# Finding the biaxial strain in the (0001) plane that gives MoTeS (R3m) a chosen strain normal to the plane

The task is to find the biaxial strain in the (0001) plane at which the strain normal to the plane of MoTeS (R3m) reaches −1.030 %, within 0.200 %. We answer this with LDA calculations in CP2K. In this workflow the setting can take the values -3, -1.5, +1.5 and +3 % and nothing in between.

We start at +3 % and obtain −2.163 %.

So far the result is too low, and a crystal that is stretched in a plane usually gets thinner across it. The search therefore moves to +1.5 %, on the side that corrects this, and obtains −1.092 %.

That is close enough to −1.030 % to fall within the tolerance, and the search stops after two runs.